Using VASP 6.6.1 with r2SCAN, runs for Ca4SnPbO8 (P2/m) at different values of biaxial strain in the (100) plane are made until the mean nearest-neighbour distance comes within 0.001 Å of 2.186 Å. Of all possible settings, only -3, -2, -1 and 0 % can be used in a run.

Run 1, at 0 %, comes out at 2.193 Å.

Current result is too high, and stretching a crystal usually moves its atoms apart. That points to -1 %, which comes out at 2.186 Å.

That is within tolerance, so the search stops here.